## Volume per atom of LiVAsO5 (Pnma) tuned by strain along [100] under uniaxial stress

Task: find the strain along [100] under uniaxial stress at which the volume per atom of LiVAsO5 (Pnma) reached 11.955 Å³, within 0.007 Å³. Calculations were run with PBE in VASP 6.6.1. Settings available for the runs: -0.75, 0, +0.75 and +1.5 %. Nothing in between could be run.

Run 1 was made at −0.75 % and gave 11.818 Å³.
The value so far was too low. Since stretching a crystal usually gives it more volume, the next run used 0 %, on the side this pointed to, and gave 11.862 Å³.
A linear estimate placed the target at about +1.59 %. The run was made at +1.5 % instead, as the nearest possible setting, and gave 11.953 Å³.
This result was close enough to the target of 11.955 Å³, within the tolerance, and the search was finished.

The full list of runs, in order of execution, is given below.

```
strain (%),volume per atom (Å³)
-0.75,11.818
0,11.862
1.5,11.953
```